At which strain along [110] under uniaxial stress does the volume per atom of Ti2Ga2GeSn (P4mm) come to 17.526 Å³, within 0.010 Å³? I answered this with PBEsol calculations in VASP. The settings are limited to -1, -0.5, 0, +0.5 and +1 %, so any run has to use one of them.

The first run, at 0 %, gave 17.590 Å³. The value so far is too high. Since stretching a crystal usually gives it more volume, I moved to −1 %, which gave 17.470 Å³.

Drawing a straight line through the last two results, I expected the target near −0.53 %. The closest setting I could use was −0.5 %, which gave 17.530 Å³. Since this lies within the tolerance, no further runs were needed. The search took three runs in total.

I collect all the runs from this section in the following table, in the order in which they were made.

```
strain (%)  volume per atom (Å³)
0                         17.590
−1                        17.470
−0.5                      17.530
```